**Finding a crystal with a given maximum atomic spin moment among films with (111) faces**

The aim was to find, among 10 films with (111) faces, one whose maximum atomic spin moment is 1.512 μB to within 0.100 μB, calculating candidates one after another with PBE in FLEUR MaX-R8.1. We took structures that had already been relaxed with PBEsol. The table below lists the density of states near the Fermi level of each candidate, as known from earlier calculations.

| candidate | crystal structure | film | DOS within 0.2 eV of the Fermi level (states/eV per atom) |
|---|---|---|---|
| Co2Ni3(111) | – | 10 Å, Co at the surface | 1.266 |
| GdPt3(111) | Cu3Au type | 11.8 Å | 0.871 |
| Fe3Os3Ge2(111) | – | 8 Å, Os at the surface | 1.142 |
| AlFe3(111) | Cu3Au type | 8.3 Å | 0.994 |
| MnPt3(111) | Cu3Au type | 4.5 Å | 1.102 |
| Pt3Ru2Sn4(111) | – | 11 Å, Ru at the surface | 0.911 |
| Fe3Ge(111) | Cu3Au type | 4.2 Å | 1.065 |
| Ni3Au2(111) | – | 10 Å, Au at the surface | 1.189 |
| Co2Ru3(111) | – | 11 Å, Co at the surface | 1.161 |
| Ni6CuPt(111) | – | 8 Å, Pt at the surface | 1.506 |

For films with (111) faces, earlier results show a smaller maximum atomic spin moment mostly where the density of states near the Fermi level is higher, so this trend guides the search.

The search began with Fe3Os3Ge2(111), with a result of 2.147 μB. The result exceeds the target, so the next choice was Ni3Au2(111), with its higher density of states near the Fermi level of 1.189 states/eV per atom. It gives 0.718 μB. A linear estimate from the last two results points to a density of states near the Fermi level of about 1.163 states/eV per atom. Among those left, Co2Ru3(111) (1.161 states/eV per atom) is closest, with a result of 1.724 μB. Taken together, the results so far and the rule guiding the search place the wanted crystal at a density of states near the Fermi level between 1.161 states/eV per atom and 1.189 states/eV per atom, but none of the remaining untried candidates falls in that range. The closest result was that of Co2Ru3(111), at 1.724 μB, so the search ends here after three runs without a match.